The task is to locate the pressure for which the density of MgZnO2 (Cm) equals 4.283 g/cm³, with a tolerance of 0.020 g/cm³. All runs use PBEsol in the unnamed code. Runs can be carried out at 0, 3, 6 and 12 GPa, and at no other settings.

At 3 GPa, the initial calculation yields 4.367 g/cm³. Given that pressure raises the density, and that the present value is too high, the setting 0 GPa follows. Its result is 4.272 g/cm³. In total two runs were needed, as this result falls within the tolerance. An interpolation between the calculated points places exactly 4.283 g/cm³ at about 0.35 GPa.